### Volume per atom of Mg (hcp) as a function of share of Mg replaced by Al

We look for the share of Mg replaced by Al at which Mg (hcp) has a volume per atom of 16.94 Å³, within 0.30 Å³. The runs use LDA in Quantum ESPRESSO 7.5. Admissible settings: 0, 25, 50, 75 and 100 %. No intermediate values can be computed.

The first run, at 100 %, gives 15.96 Å³.

The first run used a setting at one end of the range, and its value was too low. Only settings on one side remain, so the next run uses 50 %. It gives 18.28 Å³.

Fitting a straight line to the last two runs gives roughly 79 %. The closest setting is 75 %, where the value is 17.07 Å³.

The tolerance is met, so no further run is needed.